### Searching crystals of the Cu3Au type for a chosen maximum zone-centre phonon frequency without LO shift

We look for a maximum zone-centre phonon frequency without LO shift of 203.6 cm⁻¹, within 4.0 cm⁻¹, among 10 crystals of the Cu3Au type. Each candidate is calculated separately. The method is PET-OMat-S, the program UPET 0.3.1. For each candidate we already know the mean atomic mass:

\begin{tabular}{lr}
\hline
candidate & mean atomic mass (u) \\
\hline
Ta3Cu & 151.60 \\
LuAl3 & 63.98 \\
NiPt3 & 160.98 \\
HfAg3 & 125.53 \\
TiGa3 & 64.26 \\
V3Zn & 54.55 \\
FeNi3 & 57.98 \\
AlPt3 & 153.06 \\
FePt3 & 160.27 \\
FePd3 & 93.78 \\
\hline
\end{tabular}

Among crystals of the Cu3Au type, a higher mean atomic mass mostly goes with a lower maximum zone-centre phonon frequency without LO shift. Earlier results show this. It guides our choice. The search begins with FePt3, which gives 180.1 cm⁻¹. The value is below the target. Next comes Ta3Cu, whose mean atomic mass is lower at 151.60 u. The result is 189.6 cm⁻¹. This lies below the target. So we move to a lower mean atomic mass. HfAg3 has 125.53 u and gives 124.0 cm⁻¹. The rule of thumb did not work for HfAg3. Its result lies further from the target. The mean atomic mass is only part of the story. We go on. Because the result is too low, we choose V3Zn, whose mean atomic mass of 54.55 u is lower. Its result is 273.8 cm⁻¹. A linear estimate through the two most recent results gives a mean atomic mass of about 87.81 u. Of the candidates still available, FePd3 lies nearest at 93.78 u, and its result is 206.9 cm⁻¹. This is the crystal we want. It took five runs to find it.